**A crystal with a prescribed band gap from among crystals that contain calcium**

The question here is which of 11 crystals that contain calcium has a band gap of 2.034 eV, to within 0.050 eV. I calculated the band gap of the candidates one after another with PBEsol+U, using SIESTA. The structures used here had been relaxed with PBE in advance.

The mean atomic mass of each candidate is already known and is listed in the table below.

\begin{tabular}{lr}
\hline
candidate & mean atomic mass (u) \\
\hline
NaCaAsO4 (Pnma) & 28.86 \\
Ba3CaTi4O12 (Im-3m) & 41.78 \\
SrCaTi4Pb2O12 (I4/mmm) & 46.28 \\
Ca2TiGeO6 (R3) & 29.66 \\
SrCaTi2O6 (Pmm2) & 31.94 \\
Sr2CaTi2O7 (I4mm) & 35.25 \\
BaCaTi2O6 (P4/mmm) & 36.91 \\
BaCa3Ti4O12 (Im-3m) & 32.05 \\
CaTiO3 (cubic perovskite) & 27.19 \\
SrCaTi2O6 (Cmcm) & 31.94 \\
CaTi2PbO6 (P4/mmm) & 43.90 \\
\hline
\end{tabular}

Earlier results for crystals that contain calcium show that those with a higher mean atomic mass mostly have a smaller band gap. I used this trend to guide the choice of candidates.

My first calculation was for SrCaTi2O6 (Cmcm), giving 2.376 eV. With the result too high, I selected BaCaTi2O6, which has a higher mean atomic mass of 36.91 u. It yielded 2.087 eV. Since the result is above the target, the next candidate was Ba3CaTi4O12, with a higher mean atomic mass of 41.78 u. This gave 2.051 eV. This crystal is therefore the one I was looking for.